The aim is to find the isotropic strain at which Mg2Sn (Fm-3m) has a pressure of -1.5 GPa, to within 0.2 GPa. Calculations were performed with PBE using the unnamed plane-wave code. Calculations are available only at the following settings: -3, -2.5, -2, -1.5, -1, -0.5, +0.5, +1, +1.5, +2, +2.5 and +3 %.

Starting at +0.5 %, the value obtained is -0.6 GPa. As compressing the lattice raises the pressure, and the value obtained so far was too high, the search continued with +2.5 %. The result was -2.5 GPa. A straight line through the last two runs reaches the target at about +1.45 %. The nearest available setting is +1.5 %, which gives -1.6 GPa. The result is close enough to -1.5 GPa, so no further runs are needed. The search took three runs.